Tuning the mean nearest-neighbour distance of TaNbS5 (Amm2) through the pressure

This section searches for the pressure at which TaNbS5 (Amm2) has a mean nearest-neighbour distance of 2.3685 Å, within 0.0020 Å. The runs use PBE in GPAW 26.7.0. The data set covers 0, 1.5, 3 and 6 GPa and no intermediate settings.

First, at 0 GPa: 2.3921 Å. The value so far is too high. Since pressure usually brings the atoms closer together, the next run uses 1.5 GPa, which gives 2.3799 Å. The last two runs, joined by a straight line, point to about 2.9 GPa. The nearest setting available is 3 GPa, and it gives 2.3689 Å. With the target of 2.3685 Å met within the tolerance, the search ends.